The task: find the biaxial strain in the (10-10) plane at which InAlN2 (P3m1) has a minimum direct gap of 1.00 eV, within 0.01 eV. We use PBEsol in VASP 6.6.1 for each run. Keep the available settings in mind. They are -2, -1, 0, +1 and +2 %, and nothing in between.

The first run, at 0 %, gives 0.93 eV. The result is too low. To see which way to go, we need a second run. At +2 % we get 0.67 eV.

The linear estimate from the last two runs is about -0.5 %. The nearest setting is -1 %. There we get 0.97 eV. We moved in the right direction but fell short. So we go on to -2 %. It gives 0.99 eV. That falls within the tolerance. We are done after four runs.